## Selecting from crystals that contain silicon by minimum direct gap

This search goes through 9 crystals that contain silicon to find a minimum direct gap of 3.86 eV, within 0.20 eV. One candidate is calculated at a time, using r2SCAN in GPAW. The mean atomic mass is already known for every candidate:

| candidate | structure | mean atomic mass (u) |
|---|---|---|
| SiO2 | Fd-3m | 20.03 |
| SiC | zinc blende | 20.05 |
| Si5PbN8 | R-3m | 32.83 |
| Mg2TiSiO6 | R3 | 22.06 |
| Si5Ge | P-6m2 | 35.51 |
| Si2GeSn3N8 | Pm | 42.64 |
| Si2GePbO8 | C2 | 38.67 |
| SnSiO4 | F-43m | 35.13 |
| Mg2SiH2O5 | Imm2 | 15.87 |

Among crystals that contain silicon, a higher mean atomic mass mostly goes with a smaller minimum direct gap, according to earlier results. The search uses this as a guide. The search starts with SiO2, which gives 6.05 eV. Since the value is too high, Si5PbN8 is chosen next for its higher mean atomic mass, 32.83 u. It gives 1.59 eV. Too low. The search moves to a lower mean atomic mass and takes SiC (20.05 u). Its result is 5.08 eV. A straight line through the last two results puts the target at a mean atomic mass of about 24.52 u. Of the remaining candidates, Mg2TiSiO6 comes nearest, with 22.06 u, and gives 3.97 eV. The result meets the target value 3.86 eV. This crystal is the one sought, found after four runs.